Which of 10 films that contain magnesium has an ionisation energy of 6.36 eV, within 0.06 eV? To find out, we calculate the ionisation energy for one candidate after another with PBE in CP2K. These calculations start from structures that had already been relaxed with LDA. For each candidate, the band gap is known from earlier work, and the table below summarises it.

| candidate | crystal structure | film | band gap (eV) |
|---|---|---|---|
| MgSnSeS(11-20) | R3m | 7.8 Å | 1.315 |
| MgSnO3(0001) | R-3 | 4.6 Å | 3.274 |
| MgCd3O4(110) | – | 14 Å, Mg at the surface | 0.466 |
| MgSiO3(10-11) | R-3 | 11.7 Å | 3.479 |
| Mg4SiGe(101) | P4/mmm | 7.2 Å | 0.641 |
| MgTi2O5(001) | Cmcm | 4.9 Å | 2.782 |
| MgZn2O3(11-20) | P3m1 | 6.4 Å | 1.885 |
| MgGeO3(11-20) | R-3 | 4.9 Å | 2.792 |
| MgZnO2(010) | Cm | 8.1 Å | 2.139 |
| MgSnTeS(11-20) | R3m | 6.1 Å | 1.430 |

Earlier results for films that contain magnesium show that those with a larger band gap mostly have a higher ionisation energy, and this guides which candidate to try next.

For MgGeO3(11-20), the first candidate, the calculation yields 6.79 eV.

The target lies below this value. The next crystal should have a smaller band gap, and MgZnO2(010), at 2.139 eV, is chosen. Its result is 5.66 eV.

The linear estimate from the last two results is a band gap of about 2.544 eV, so we take MgTi2O5(001), whose band gap of 2.782 eV is nearest among those left. It gives 5.95 eV.

The search is closed without a match. In the course of three runs, the computed results and the search rule together indicated that the crystal we want should have a band gap between 2.782 eV and 2.792 eV, yet none of the candidates still left to try has a band gap in that span. The closest we came was with MgTi2O5(001), at 5.95 eV.